Which of the crystals that contain magnesium has the wanted minimum direct gap

Among 12 crystals that contain magnesium, we look for one with a minimum direct gap of 2.811 eV, within 0.090 eV. Each candidate is calculated in turn with r2SCAN in VASP. The candidates and their known mean atomic masses are as follows.

```
candidate      structure  mean atomic mass (u)
MgAlInO4            Imma                    33
MgCd2HgS4           P3m1                    72
Mg3Zn2CdSe6         P3m1                    66
MgZn4S5              R3m                    45
CaMg2AsP            P3m1                    39
MgZn2CdTe2Se2       Cmm2                    85
Mg4Te2SeS           P3m1                    58
MgSc2O4              R3m                    25
MgTiGaIr           F-43m                    84
Mg3P2               Ia-3                    27
MgHgGe2As4           I-4                    84
Mg4As2Se           P-6m2                    47
```

Among crystals that contain magnesium, a higher mean atomic mass has mostly gone with a smaller minimum direct gap in earlier results, and the search uses this.

1. For Mg3Zn2CdSe6, calculated first, the result is 1.828 eV.
2. Too low. The next candidate should have a lower mean atomic mass, so we take MgZn4S5 (45 u). Its result is 2.830 eV.

With a value this close to the target of 2.811 eV, this crystal is the answer, found after two runs.